Among 13 crystals of space group I4_1/a, I looked for one with a minimum direct gap of 1.49 eV, within 0.10 eV, calculating the minimum direct gap with PBEsol in VASP for one candidate at a time. As a starting point, here are the mean nearest-neighbour distances of the candidates from earlier calculations.

```json
[
  {"candidate": "SrMoO4", "mean nearest-neighbour distance (Å)": 1.91},
  {"candidate": "LaNbS4", "mean nearest-neighbour distance (Å)": 2.39},
  {"candidate": "BaMoSe4", "mean nearest-neighbour distance (Å)": 2.48},
  {"candidate": "SnSiO4", "mean nearest-neighbour distance (Å)": 1.74},
  {"candidate": "KClO4", "mean nearest-neighbour distance (Å)": 1.69},
  {"candidate": "LaNbSe4", "mean nearest-neighbour distance (Å)": 2.52},
  {"candidate": "NaIO4", "mean nearest-neighbour distance (Å)": 1.91},
  {"candidate": "MoPbO4", "mean nearest-neighbour distance (Å)": 1.92},
  {"candidate": "BaMoS4", "mean nearest-neighbour distance (Å)": 2.35},
  {"candidate": "KIO4", "mean nearest-neighbour distance (Å)": 1.95},
  {"candidate": "BaMoO4", "mean nearest-neighbour distance (Å)": 1.93},
  {"candidate": "SbAsO4", "mean nearest-neighbour distance (Å)": 1.83},
  {"candidate": "YVO4", "mean nearest-neighbour distance (Å)": 1.83}
]
```

For crystals of space group I4_1/a, earlier results indicate that the minimum direct gap is mostly smaller where the mean nearest-neighbour distance is larger. The choice of candidates followed this. For BaMoO4, the first candidate, the result was 4.02 eV. The result being too high, the next candidate was BaMoSe4, which has a larger mean nearest-neighbour distance (2.48 Å). It gave 0.53 eV. The last two results, taken on a straight line, point to a mean nearest-neighbour distance of about 2.33 Å. With 2.35 Å, BaMoS4 comes nearest of the remaining candidates, and its result was 1.03 eV. To bring the value up, the next crystal needed a smaller mean nearest-neighbour distance. I took KIO4, with 1.95 Å, and the result was 2.33 eV. I regret that the search ended without finding a crystal that meets the requirement. By the rule that guided it and by the results obtained, the mean nearest-neighbour distance of the wanted crystal should fall between 1.95 Å and 2.35 Å. No untried candidate lies in that interval. Of all the crystals computed, BaMoS4 came closest, with 1.03 eV.